So here's the problem: for WMoN2 (Imm2), what strain along [010] under uniaxial stress gives a density of 12.89 g/cm³, to within 0.01 g/cm³? We'll work it out with PBEsol calculations in VASP. The set of possible runs is limited to -1, -0.5, 0, +0.5 and +1 %.

At +1 %, the first calculation comes out at 12.87 g/cm³. The current value is too low. It is known that stretching a crystal usually lowers its density. Following that, the next setting is 0 %, with a result of 12.93 g/cm³. If we draw a straight line through the last two runs, it reaches the target at about +0.67 %. The nearest setting we can use is +0.5 %, and that gives 12.90 g/cm³. This result is within the tolerance, which ends the search.